**Finding the biaxial strain in the (0001) plane that gives AlBN2 (R3m) a chosen Young's modulus**

The aim here is to find the biaxial strain in the (0001) plane at which the Young's modulus of AlBN2 (R3m) reaches 340 GPa, to within 3 GPa. This was done with calculations using PBEsol in Quantum ESPRESSO. Only a fixed set of settings was available for the calculations, namely -1.6, -0.8, 0, +0.8 and +1.6 %, so the answer has to be one of these.

I started at 0 %, which gives 357 GPa.

The value is above the target, but with only one result the direction is unclear, so I tried -0.8 % next, which gives 373 GPa.

A linear estimate from the last two runs puts the target at roughly +0.85 %, so the next run was at +0.8 %, the closest setting available. It gives 339 GPa.

The result is within the tolerance of the target, so the search finished after three runs.